### Search among crystals of three elements for a target density

Among 13 crystals of three elements, which one has a density of 6.108 g/cm³, within 0.300 g/cm³? PBE calculations in SIESTA 5.4.2 are run for one candidate at a time.

The table lists the mean atomic mass of all candidates, known beforehand.

```
candidate,mean atomic mass (u)
LaPt3B (P6/mmm),146.99
In2SbAs (R3m),106.58
ZrAlC2 (R-3m),35.56
Cd4CuAs3 (P-6m2),92.24
BaAl2Ga2 (C2/m),66.15
NiPtAs (P4/nmm),109.56
VCoSi (Pnma),45.99
Mg3Te2Se (P-6m2),67.85
CoNi3Si8 (Pm-3m),38.31
ZrHfS4 (R-3m),66.33
LiRuN (P6_3mc),40.67
Y2Sc3N5 (I4/mmm),38.27
Zr3HfS8 (I-42m),59.05
```

In earlier data on crystals of three elements, candidates whose mean atomic mass is higher mostly also have a density that is higher. The next pick relies on this.

ZrAlC2 is calculated first. It gives 5.075 g/cm³. The result is below the target. VCoSi has a higher mean atomic mass (45.99 u) and is tried next. It gives 6.309 g/cm³. VCoSi meets the target with 6.309 g/cm³. The search took two runs.